# Finding the strain along [100] under uniaxial stress that gives GaIn2Sb3 (Imm2) the wanted volume per atom

The question here is what strain along [100] under uniaxial stress brings the volume per atom of GaIn2Sb3 (Imm2) to 34.27 Å³, to within 0.03 Å³. Calculations with PET-OMat-S in UPET answer it. For this check, the available settings are 0, +1.2, +2.4 and +3.6 %, so the answer has to come from one of those.

Starting point +3.6 %, result 34.80 Å³. Stretching a crystal usually gives it more volume. Given that the value is too high, +1.2 % is the sensible next setting, and it gives 34.45 Å³. The last two runs, joined by a straight line, hit the target at roughly 0.0 %. 0 % is the nearest setting I can use, and it gives 34.26 Å³. Good enough. The search ends here, after three runs in total.